### Candidates among crystals that contain silver with a prescribed electron mean free path at 300 K

Calculations with PBEsol in the unnamed plane-wave code, performed for one candidate at a time, were used to find which of 11 crystals that contain silver has an electron mean free path at 300 K of 22.4 nm, within 1.0 nm.

For each candidate, the table below lists the Drude plasma energy from earlier calculations.

| candidate | structure | Drude plasma energy (eV) |
|---|---|---|
| AgPt | WC type | 7.01 |
| LiAgGe | P6_3/mmc | 6.42 |
| Al3Ag | P-6m2 | 8.79 |
| AgAu3 | P-3m1 | 8.42 |
| Ag3Pt | Cu3Au type | 7.11 |
| InAgAuSb | P3m1 | 6.39 |
| Al2CoAg | Heusler | 6.01 |
| Y3Zn2Ag | P4/mmm | 3.18 |
| GaCuAg | P3m1 | 8.42 |
| CaAg2Ge2 | I4/mmm | 5.49 |
| AlNiAg | I4mm | 6.64 |

In earlier results for crystals that contain silver, those with a higher Drude plasma energy were mostly found to have a longer electron mean free path at 300 K, and the candidates were selected accordingly.

1. For AlNiAg, the first candidate, the calculated electron mean free path at 300 K is 12.8 nm.
2. Being too low, the value calls for a higher Drude plasma energy. For AgAu3, with 8.42 eV, the result is 33.4 nm.
3. From the last two results, a straight line meets the target at a Drude plasma energy of roughly 7.47 eV. Among those left, Ag3Pt is nearest with 7.11 eV, and its result is 38.2 nm.
4. The result for Ag3Pt moved away from the target, contrary to the rule of thumb, so the Drude plasma energy is evidently not the only factor. The search continues. Being too high, the value calls for a lower Drude plasma energy. For AgPt, with 7.01 eV, the result is 22.5 nm.

No other candidates were needed, because this crystal meets the target of 22.4 nm within the tolerance.